## Target longitudinal speed of sound: candidates among crystals that contain bromine

The aim is to find, among 10 crystals that contain bromine, one with a longitudinal speed of sound of 4.800 km/s to within 0.050 km/s. Each candidate is calculated in turn with PBEsol in GPAW. For each candidate, the mean nearest-neighbour distance is known from earlier calculations and is shown below.

| candidate | structure | mean nearest-neighbour distance (Å) |
|---|---|---|
| RbSn2AsBr2 | P-6m2 | 3.11 |
| Li3BrCl2 | I4/mmm | 2.52 |
| LiAg2Br3 | Cmmm | 2.79 |
| CsBr | CsCl type | 3.68 |
| Tl3IBr2 | P-6m2 | 3.30 |
| Cs2Cd2Br5Cl | I4/mmm | 2.92 |
| Cu2BrCl | P-4m2 | 2.33 |
| CsGeBr3 | R3m | 2.88 |
| CsCdBr3 | cubic perovskite | 2.97 |
| Cs2AgAsBr6 | Fm-3m | 2.90 |

In earlier results for crystals that contain bromine, the mean nearest-neighbour distance and the longitudinal speed of sound mostly moved in opposite directions, with a larger mean nearest-neighbour distance matching a lower longitudinal speed of sound. This informs which candidate comes next.

The first candidate is CsGeBr3, and its longitudinal speed of sound comes out as 2.584 km/s.

Too low. The next choice is Li3BrCl2, whose mean nearest-neighbour distance of 2.52 Å is smaller, and its result is 4.825 km/s.

This crystal falls within the tolerance and is therefore the match. The search took two runs.